I wanted to know at which strain along [001] under uniaxial stress the density of Ta2Ni (antifluorite) would come to 13.641 g/cm³, within 0.006 g/cm³. This was worked out with PBEsol calculations in GPAW. The only settings at which runs could be carried out were -1.6, -0.8, 0, +0.8 and +1.6 %.

The first run, at 0 %, gave 13.702 g/cm³. At this point the value was too high. From physics, stretching a crystal usually lowers its density. Following this, +0.8 % was run next and gave 13.673 g/cm³. A straight line through the last two runs reached the target at about +1.68 %. The nearest available setting was +1.6 %, which gave 13.640 g/cm³. This result was close enough to the target of 13.641 g/cm³, and the search was stopped after three runs.